This section finds the share of Y replaced by Hf that gives Y (hcp) a density of 12.31 g/cm³, within 0.50 g/cm³. All runs used PBEsol as implemented in VASP. Only 0, 25, 50, 75 and 100 % are available as settings for the runs.

A first calculation at 75 % yields 11.18 g/cm³. The value is too low, and one run does not show which way to go. A run at 25 % gives 6.60 g/cm³. The value moved away from the target. The next run, at 100 % on the other side, gives 13.77 g/cm³. No setting met the tolerance. The target of 12.31 g/cm³ lies between the results for 75 % and 100 %, which are neighbouring settings, but neither result is close enough. The closest is 75 %, with 11.18 g/cm³. A straight line between the two results reaches the target at about 86 %.